**Screening crystals that contain cobalt for a given density**

Calculations with MACE-MPA-0 in MACE search 11 crystals that contain cobalt for a density of 8.608 g/cm³, within 0.200 g/cm³. One candidate is calculated at a time. The mean atomic mass is already available for each candidate. It is shown in the table.

| candidate | structure | mean atomic mass (u) |
|---|---|---|
| FeCo | WC type | 57.4 |
| Mn2CoIrGe2 | P-6m2 | 84.4 |
| Ga2CoNi | P4/mmm | 64.3 |
| CoPb2TeSe2 | P3m1 | 126.5 |
| Co3Ni4Si4 | P3m1 | 47.6 |
| Al8CoCu3 | C2 | 38.8 |
| CoRh | P4/nmm | 80.9 |
| CoSn2 | I4/mcm | 98.8 |
| MgCo6Sn6 | P6/mmm | 83.9 |
| CoNi2RuSi8 | P4mm | 41.8 |
| Ti2CoPtSi2 | P2_1/m | 67.7 |

The search was guided by earlier results for crystals that contain cobalt. In these, the density is mostly higher where the mean atomic mass is higher. The first candidate is CoNi2RuSi8. Its density is 5.064 g/cm³. This is too low. A crystal with a higher mean atomic mass is next. This is MgCo6Sn6, with a mean atomic mass of 83.9 u. It gives 8.573 g/cm³. This crystal is therefore the one sought.